## Searching crystals of space group P-3m1 for a given minimum direct gap

Which of these 14 crystals of space group P-3m1 has a minimum direct gap of 1.537 eV, within 0.100 eV? We'll check them one by one, using revTPSS in VASP. First, the volume per atom of each candidate. These come from earlier calculations.

```
candidate,volume per atom (Å³)
Mg3As2,21.262
AlGaCu2O4,10.528
Pb3Te2Se,32.328
Sc2InN3,11.938
As2O3,11.545
Bi2O3,15.367
CaZn2As2,20.483
SrZn2As2,22.109
Mg3SO2,12.020
Sc2GaN3,10.834
CaZn2N2,12.260
Mg3Sb2,26.121
LaLuAl2O6,12.207
LaYAl2O6,12.716
```

We look at earlier results for crystals of space group P-3m1. Those with a larger volume per atom mostly show a smaller minimum direct gap. So we choose with that in mind. The first run is AlGaCu2O4, and it gives 2.089 eV. The value is too high, so we move to a larger volume per atom. We take LaYAl2O6 (12.716 Å³) and get 3.692 eV. With LaYAl2O6 we drifted away from the target. So there's more to it than the volume per atom. Let's continue. With the result too high, Mg3Sb2 is selected for its larger volume per atom (26.121 Å³). Its calculated value is 1.298 eV. The value is too low, so we move to a smaller volume per atom. We take SrZn2As2 (22.109 Å³) and get 0.465 eV. That's the wrong way for SrZn2As2, even though the rule of thumb said otherwise. So the volume per atom isn't everything. The search goes on. Since the result falls short of the target, the search turns to Bi2O3, whose volume per atom is smaller, at 15.367 Å³. Its result is 1.503 eV. That is within the tolerance of the target. So we have found it, after five runs.